The task was to determine at which strain along [001] under uniaxial stress ReTe2Cl12 (P-1) has a uniaxial stress of 0.375 GPa to within 0.040 GPa. I answered it with r2SCAN+rVV10 runs in VASP. In this setup, runs are possible only at -2.4, -1.2, +1.2 and +2.4 %.

Starting point: -2.4 %, result -0.674 GPa.

The value so far is too low. Since more stretching needs more tensile stress, I moved to -1.2 %, which gave -0.315 GPa.

From a straight line through the last two runs I expected the target near +1.1 %. The run at +1.2 %, the nearest setting, gave 0.258 GPa.

The direction was right, the step too small. At +2.4 % I obtained 0.475 GPa.

This search stops without a setting that meets the tolerance. The target of 0.375 GPa falls between the results of the adjacent settings +1.2 % and +2.4 %, and neither is close enough. The best available is +2.4 %, which gave 0.475 GPa. A linear estimate between them places the target at about +1.8 %.